# Finding a match in band gap among crystals of four elements

The goal is to find, among 13 crystals of four elements, a crystal whose band gap is 1.4 eV to within 0.1 eV. The band gap was computed with PBE+D3 in SIESTA, candidate by candidate. Known mean atomic mass for all candidates:

```
candidate	structure	mean atomic mass (u)
AlGa3In2As6	P31m	76
Ga4SbAsP2	Cm	67
Ga2InSb2P	P3m1	88
Ga2In2Se3S	Cm	80
MgZnCd2S4	P222_1	55
MgZn2CdO4	P4mm	41
In2IBrO2	P4mm	78
Ba2H3NO6	P-62m	32
Mg6TeSeS4	R3	40
Si2SnS5O	P1	39
Al2Ga2SiO8	C2/m	27
Mg3CdI2N2	Cmm2	58
Al4SbAsP2	Cm	46
```

The earlier results for crystals of four elements point to a trend: a higher mean atomic mass mostly goes along with a smaller band gap. That's what guides the choice here. The first candidate is Ga2In2Se3S, and its band gap comes out at 0.4 eV. That's below the target. Next is Mg3CdI2N2, whose mean atomic mass is lower at 58 u, and it gives 0.9 eV. A straight-line fit to the last two points suggests a mean atomic mass of about 36 u. That makes Si2SnS5O (39 u) the best remaining pick, and it comes out at 1.5 eV. This crystal fits 1.4 eV, which means the search is over after three runs.